### Finding the strain along [0001] under uniaxial stress that gives BaTiO3 (R3m) a target minimum direct gap

The question here is at which strain along [0001] under uniaxial stress the minimum direct gap of BaTiO3 (R3m) reaches 4.68 eV, within 0.01 eV, and we answer it with G0W0@PBE calculations in ABINIT 10.8.3. Before these calculations, all structures were relaxed with PBE. The settings open to us are -1.5, -1, -0.5 and 0 %, and no runs are possible in between.

The first run, at -1 %, gives 4.61 eV.

Because the result is too low and the trend is not yet known, a second calculation follows at 0 %, with 4.74 eV.

The linear estimate from the last two runs is about -0.46 %. The closest setting we can use is -0.5 %, which yields 4.68 eV.

With that, the result sits within the tolerance of the target, and the search closes after three runs.